Which of 8 crystals that contain cadmium has a band gap of 1.0 eV, within 0.1 eV? We calculate the band gap of one candidate at a time with RPBE+D3 in VASP 6.6.1. The atomic positions and cell shapes are relaxed beforehand with PBE. The mean atomic mass of every candidate is already known, as the table below lists.

```
candidate    structure  mean atomic mass (u)
CaZnCd            Ima2                    73
BaCd2P2          P-3m1                    85
BaCd2As2         P-3m1                   102
Mg2CdO3           Immm                    35
Cd5Se2S3            Cm                    82
CdS        zinc blende                    72
CdTe          wurtzite                   120
BaCd2Sb2         P-3m1                   121
```

Earlier data on crystals that contain cadmium suggest that the mean atomic mass and the band gap move apart: a higher mean atomic mass mostly comes with a smaller band gap. The choice of candidates follows this. For CdS, the first candidate, the calculation returns 1.2 eV. Since the value lies above the target, we choose Cd5Se2S3 for its higher mean atomic mass, 82 u. Its result is 0.9 eV. That matches the target of 1.0 eV, and the search ends after two runs.